### Identifying a crystal with a specified elastic constant C33 among crystals of space group P3m1

Which of 14 crystals of space group P3m1 has an elastic constant C33 of 258.6 GPa, to within 10.0 GPa? To answer this, candidates are calculated one after another with PET-OMat-S, using UPET. For each candidate, the volume per atom has been determined in earlier calculations. These values are as follows.

```
candidate    volume per atom (Å³)
V2GeSn                      19.41
Hf2VCN2                     11.00
AlGaBN3                      9.48
CsNaNbSe2                   29.55
In3NiCu                     18.94
AlB2Sb2As                   20.20
Zn2Hg2SeS3                  24.35
Al4Ni3Cu2Pt                 14.01
ZrHf2CN2                    12.16
Mg2Cd2HgTe5                 35.74
Ti3Ta3Si2C4                 12.56
GaAuBi2                     33.58
Al4PN3                      12.63
GaInP2                      23.64
```

Within crystals of space group P3m1, earlier results suggest that the elastic constant C33 is mostly lower where the volume per atom is larger. The candidates are chosen with this in mind.

1. The search started from CsNaNbSe2, for which the calculated elastic constant C33 is 43.7 GPa.
2. As the value is too low, the search moved to a smaller volume per atom, taking In3NiCu (18.94 Å³). The outcome was 158.8 GPa.
3. Joining the last two results by a straight line gives a volume per atom of about 9.74 Å³ for the target. Among those left, AlGaBN3 (9.48 Å³) is nearest, and its result was 530.2 GPa.
4. A linear estimate from the last two results suggests a volume per atom of roughly 16.40 Å³. The closest remaining candidate is Al4Ni3Cu2Pt, with 14.01 Å³, whose calculation yielded 263.3 GPa.

This crystal meets the requirement, and the search is accordingly closed.